For BaPb3 (R-3m), the aim is to find the strain along [0001] under uniaxial stress at which the density comes to 10.15 g/cm³ within 0.01 g/cm³. Calculations with LDA, carried out in VASP 6.6.1, settle the matter. At our disposal are runs at the settings -2, -1, 0, +1 and +2 % and at no others, and it is within this set that the answer has to be found.

The search opens with a run at 0 %, which gives 10.06 g/cm³. It is known that stretching a crystal usually lowers its density. With the current value too low, this fixes the side on which the search must continue, and the run with -2 % returned 10.15 g/cm³. This meets the target 10.15 g/cm³ within the tolerance, which concludes the search after two runs.